The aim is to find the biaxial strain in the (10-10) plane at which the mean nearest-neighbour distance of Cu3TeS3Cl (R3m) reaches 2.323 Å, to within 0.001 Å. The mean nearest-neighbour distance is calculated with CHGNet 0.3.0 in the chgnet package. Calculations are available only at the following settings: -2.4, -1.6, -0.8 and 0 %.

The first setting tried is 0 %, and the value there is 2.328 Å. Because stretching a crystal usually moves its atoms apart, a value that is too high points the search towards -1.6 %, where the result is 2.323 Å. That is close enough to 2.323 Å, and no further runs are made. In total two runs were needed.